### Screening crystals of space group P-6m2 for a given effective electron mass

Which of 15 crystals of space group P-6m2 has an effective electron mass of 0.451 mₑ, within 0.030 mₑ? The effective electron mass is calculated for one candidate at a time with rev-vdW-DF2 in VASP 6.6.1.

The table lists the minimum direct gap of every candidate, taken from earlier calculations.

```
candidate  minimum direct gap (eV)
WMoSe4                         1.3
Al2B2AsN3                      0.6
SnPb3Br8                       2.6
AlSe                           1.9
W3MoSe8                        1.2
GaN                            1.6
WSeS                           0.9
ZnGeSeS                        0.5
AlB3P2N2                       0.7
AlB3N4                         2.4
SiSnC2                         0.7
Ge3SnCl8                       2.3
Al2PN                          0.9
BePbS2                         0.8
BP                             0.8
```

Earlier results for crystals of space group P-6m2 show that those with a larger minimum direct gap mostly have a larger effective electron mass. This guides the choice among the candidates. First comes BP, whose effective electron mass is 0.333 mₑ. This is too low, so a crystal with a larger minimum direct gap is next: WSeS, with 0.9 eV. It gives 0.447 mₑ. The search stops here, since this crystal meets the requirement. It took two runs.